Determination of the biaxial strain in the (010) plane that yields a prescribed volume per atom in Mg6ZnCdO8 (P2/m)

Calculations with PET-MAD-S 1.6 in UPET are used to find the biaxial strain in the (010) plane for which Mg6ZnCdO8 (P2/m) attains a volume per atom of 10.07 Å³, to within 0.01 Å³. The settings considered here are restricted to 0, +0.5, +1 and +1.5 %.

Starting at +1 %, the calculation gives 9.99 Å³.

It is known that stretching a crystal usually gives it more volume. With the current value too low, the calculation was therefore repeated at +1.5 %, which yielded 10.07 Å³.

This lies within the tolerance, and the search was concluded after two runs.